Search among 14 sheets that contain tellurium for an electron affinity of 3.756 eV, within 0.050 eV. Method: HSE06@PBE in GPAW 26.7.0, one candidate per run. The crystal structures were relaxed beforehand with r2SCAN. The table below lists the band gap of every candidate, taken from earlier calculations.

```
candidate      band gap (eV)
Ga3TeSe2                 2.3
Al6TeSe5                 2.7
YTe2I2                   1.7
Bi2Sb2TeSe5              1.1
W2MoTe2Se2S2             1.8
Al4GaInTe3Se3            2.5
Hf3TeSeS4                1.7
GeBiSbTe4                1.2
BiSbTe2S                 1.3
Ga3TeSeS                 2.5
BiSb3Te3Se3              0.9
Mo2TeSe2S                1.8
Bi2Sb2Te4SeS             1.2
W2MoTe4Se2               1.6
```

Earlier results for sheets that contain tellurium show that those with a larger band gap mostly have a smaller electron affinity. This guides the choice of candidates. Starting with Al6TeSe5, the calculation gives 2.962 eV. The value is too low. W2MoTe2Se2S2, with a smaller band gap of 1.8 eV, comes next and gives 3.353 eV. The last two results, joined by a straight line, place the target near a band gap of 0.9 eV. BiSb3Te3Se3, with 0.9 eV, is closest of those left. Result: 4.470 eV. By a linear estimate from the last two results, the target lies at about 1.5 eV in band gap. Next is W2MoTe4Se2 (1.6 eV): 3.384 eV. Linear estimate: target at band gap ≈ 1.4 eV. The closest remaining candidate, BiSbTe2S at 1.3 eV, gives 4.219 eV. The search ended without a match. The results so far and the search rule place the wanted band gap between 1.3 eV and 1.6 eV. No untried candidate falls in that range. The closest result was for W2MoTe4Se2, at 3.384 eV.